### The lattice parameter c of CdSe (wurtzite) as a function of the share of Cd replaced by Hg

At which share of Cd replaced by Hg does the lattice parameter c of CdSe (wurtzite) reach 7.150 Å, within 0.004 Å? We answer this with a series of SevenNet-0+D3(BJ) calculations in SevenNet. Only the settings 0, 25, 50, 75 and 100 % were available for the calculations, and any answer must be drawn from them.

Starting at 0 %, the calculation returns 7.092 Å. With the first run at a limit of the range and its value too low, the search could move in one direction only. It turned next to 50 %, and the result was 7.136 Å. A linear estimate from the last two runs points to about 66 %, so we run at 75 %, the closest available setting, and obtain 7.153 Å. This lies within the tolerance, so the search ends here.